Which of 9 point defects in crystals that contain nitrogen has a defect formation energy of 2.227 eV, within 0.100 eV? This is answered by calculating the defect formation energy of one candidate at a time, with PET-OMAD-S in UPET.

Earlier calculations give the outward shift of the neighbours for every candidate, as shown in the following table.

```
candidate,crystal structure,defect,mean outward shift of neighbours (Å)
Zr4C3N,Pm-3m,"N-on-C antisite, cell of 32 atoms",0.008
HfTiRuN3,P3m1,"Ti vacancy, cell of 23 atoms",0.069
Y2Sc3N5,R-3m,"Y vacancy, cell of 39 atoms",0.131
HfTiN2,Pmmn,"Hf vacancy, cell of 31 atoms",0.044
Hf2CN,R-3m,"C vacancy, cell of 31 atoms",0.055
In2AsN,R3m,"As vacancy, cell of 27 atoms",-0.201
HfTi2N3,P-3m1,"N vacancy (next to 3 Hf and 3 Ti), cell of 23 atoms",0.036
W3Mo5N8,Cm,"N vacancy (site 5 of 6), cell of 31 atoms",-0.028
TaMo2N3,Pmm2,"N vacancy (site 3 of 4), cell of 23 atoms",-0.016
```

Among point defects in crystals that contain nitrogen, earlier results suggest that a larger outward shift of the neighbours mostly goes with a higher defect formation energy. The search uses this to choose the next candidate. First, the Y vacancy in Y2Sc3N5 is calculated. Its defect formation energy is 8.550 eV. The last result is too high, so a crystal with a smaller outward shift of the neighbours is next: the N vacancy in W3Mo5N8, whose outward shift of the neighbours is -0.028 Å. It gives 2.180 eV. This is the crystal that was looked for, found after two runs.